# Finding the pressure for a set band gap in Ba2TaBiO6 (R-3)

At which pressure does the band gap of Ba2TaBiO6 (R-3) come to 2.23 eV, within 0.02 eV? Calculations with revTPSS in VASP answer this. The calculations use crystal structures relaxed beforehand with another method, r2SCAN. Runs are possible at 0, 5, 10, 15 and 20 GPa only.

The search begins at 0 GPa, which yields 2.55 eV. The first result, from a setting at the end of the range, lies above the target. The remaining settings all lie on one side, and the search picks 10 GPa from them. This run returns 2.33 eV. The last two runs, joined by a straight line, point to about 14.5 GPa. The search takes 15 GPa, the nearest available, and obtains 2.22 eV. This meets the target of 2.23 eV within the tolerance, so no further run follows.